Tuning the mean nearest-neighbour distance of Al2O3 (R-3c) by biaxial strain in the (0001) plane

The target is a mean nearest-neighbour distance of 1.844 Å for Al2O3 (R-3c), with an accepted deviation of 0.001 Å. The required biaxial strain in the (0001) plane is found from a series of LDA calculations in CP2K 2026.2. Only the settings 0, +0.8, +1.6 and +2.4 % are available for runs.

Starting at +2.4 %, the first result is 1.872 Å. So far the result is too high. It is known that stretching a crystal usually moves its atoms apart. The search is therefore moved to +1.6 %, and 1.862 Å is obtained. The last two runs are joined by a straight line, which meets the target at roughly +0.16 %. A run at 0 %, the nearest available setting, yields 1.844 Å. With this result inside the tolerance, the search is complete after three runs.

The runs are summarized in the following table in chronological order.

```
strain (%)  mean nearest-neighbour distance (Å)
2.4                                       1.872
1.6                                       1.862
0                                         1.844
```